Search for a specific band gap among crystals that contain indium

To find a band gap of 0.700 eV, within 0.100 eV, among 11 crystals that contain indium, I ran LDA calculations in CP2K for one candidate after another.

From earlier calculations, the mean nearest-neighbour distance is already available for all candidates:

| candidate | structure | mean nearest-neighbour distance (Å) |
|---|---|---|
| InF3 | ReO3 type | 2.0568 |
| Al4GaInN6 | Cm | 1.8982 |
| InCuI4 | C2/m | 2.8331 |
| GaInAs2 | Aem2 | 2.4802 |
| Al3Ga2In3As8 | Pm | 2.4703 |
| Al3InAs4 | Pmm2 | 2.4552 |
| GaIn2BN4 | Pm | 1.7995 |
| Ga3InSb3As | P3m1 | 2.5852 |
| InBAs2 | P3m1 | 2.2123 |
| Y5InN6 | C2/m | 2.3643 |
| Al2InBN4 | P3m1 | 1.7854 |

For crystals that contain indium, previous results indicate that the mean nearest-neighbour distance and the band gap tend to move in opposite directions: where the mean nearest-neighbour distance is larger, the band gap is mostly smaller. This informs the order of candidates.

The calculation for InF3, the first candidate, gives 3.673 eV. Since the result is above the target, I chose a crystal with a larger mean nearest-neighbour distance, namely InCuI4 (2.8331 Å), which gave 0.000 eV. Draw a straight line through the last two points. It reaches the target at a mean nearest-neighbour distance of roughly 2.6852 Å. Ga3InSb3As, at 2.5852 Å, is the closest match left. It gives 0.000 eV. That is too low, so the next candidate should have a smaller mean nearest-neighbour distance: Y5InN6, at 2.3643 Å. It gave 0.727 eV. That matches the target of 0.700 eV, so this crystal is the one looked for.